### Si (diamond): reaching a target mean nearest-neighbour distance by varying the share of Si replaced by Ge

For Si (diamond), the task is to find the share of Si replaced by Ge at which the mean nearest-neighbour distance comes to 2.414 Å, give or take 0.005 Å. The runs were done with PBEsol in GPAW. Keep in mind that we can only run the calculations at 0, 12.5, 62.5, 87.5 and 100 %, so the answer has to be one of those settings.

A first run at 87.5 % gives 2.434 Å. That lies above the target, and from one run there is no way to know the right direction. So I checked 100 %, and it gives 2.463 Å. This took the result further from the target. The next run is therefore on the other side, at 62.5 %, giving 2.415 Å. Since this is within the tolerance, the search is finished, with three runs in total.